Selection of crystals of space group Pmm2 that contain arsenic with a given band gap

Among 10 crystals of space group Pmm2 that contain arsenic, a crystal with a band gap within 0.05 eV of 0.63 eV is sought. Each candidate is calculated in turn with HSE03, using VASP. The structures used here had been relaxed with PBE in a previous step. The known mean atomic mass of the candidates is as follows.

```
candidate     mean atomic mass (u)
In4SbAs2P                    95.23
AlBiAsP                      85.46
AlGaSbAs                     73.35
Ga3InAs3P                    72.47
AlInSbAs                     84.62
AlInAsP                      61.92
Al4SbAs2P                    51.31
GaInAsP                      72.61
InSbAsP                      85.62
Al2In2SbAs2P                 73.27
```

Among crystals of space group Pmm2 that contain arsenic, a higher mean atomic mass has mostly gone with a smaller band gap in earlier results, and the search uses this as a guide.

The first candidate is Al4SbAs2P, with a band gap of 1.23 eV. This lies above the target. With its higher mean atomic mass of 61.92 u, AlInAsP is calculated next and gives 1.49 eV. AlInAsP does not follow the expected trend: its result moved away from the target. Other factors besides the mean atomic mass matter, and further candidates are calculated. Being above the target, this calls for a higher mean atomic mass. AlInSbAs, at 84.62 u, gives 0.57 eV. The result falls short of the target. The next candidate therefore has a lower mean atomic mass: AlGaSbAs (73.35 u), which gives 0.63 eV. At 0.63 eV, the result for AlGaSbAs satisfies the target of 0.63 eV. In total, four runs were made.